# Finding the share of Cu replaced by Zn that gives CuBS2 (I-42d) a chosen maximum gap near the Fermi level

We want the share of Cu replaced by Zn that brings the maximum gap near the Fermi level of CuBS2 (I-42d) to 1.60 eV. A deviation of up to 0.01 eV is accepted. The runs use PBEsol+D3, in GPAW 26.7.0. Structural relaxation was done first, with r2SCAN, not with the method used for the values here. We can only run the calculations at 0, 6.25, 10 and 25 %.

We start at 10 %. The result is 1.71 eV.

That is too high. A second point is needed to see the trend. At 0 % the value is 1.82 eV.

From the last two runs, a linear estimate gives roughly 20.0 %. The closest setting we can use is 25 %. There the value is 1.60 eV.

The result falls within the tolerance. No further runs are needed.

The runs above are summarised in the table that follows, in the order in which they were made.

```
share replaced (%)  max. gap near the Fermi level (eV)
10                                                1.71
0                                                 1.82
25                                                1.60
```